We want to know at which pressure the lattice parameter c of Zr2HfNb2N5 (I4mm) comes to 22.0586 Å, allowing a deviation of 0.0200 Å. Calculations with MS2 in VASP give the answer. The runs can only be made at the following settings: 0, 5, 10 and 20 GPa.

The search begins with a run at 0 GPa, which gives 22.5239 Å. At this point the value is too high. It is known that pressure usually shortens the lattice parameters, so the search moves to 10 GPa. The result there is 22.2705 Å. From the last two runs, a linear estimate gives about 18.4 GPa. The run at 20 GPa, the nearest setting available, yields 22.0523 Å. With this result close enough to 22.0586 Å, the search ends after three runs.